# Finding the biaxial strain in the (100) plane that gives SnSiO4 (P2) a chosen volume per atom

PBEsol calculations in VASP 6.6.1 are used to find the biaxial strain in the (100) plane at which the volume per atom of SnSiO4 (P2) equals 14.227 Å³ to within 0.040 Å³. Runs are available at -2.4, -1.2, 0, +1.2 and +2.4 % and at no other settings.

A first calculation at 0 % returns 13.988 Å³. The value obtained so far is too low. Since stretching a crystal usually gives it more volume, the next run uses +2.4 %, which gives 14.425 Å³. At +1.2 %, the available setting closest to the linear estimate of +1.3 % from the last two runs, the result is 14.205 Å³. The result is close enough to the target of 14.227 Å³, and no further runs are needed.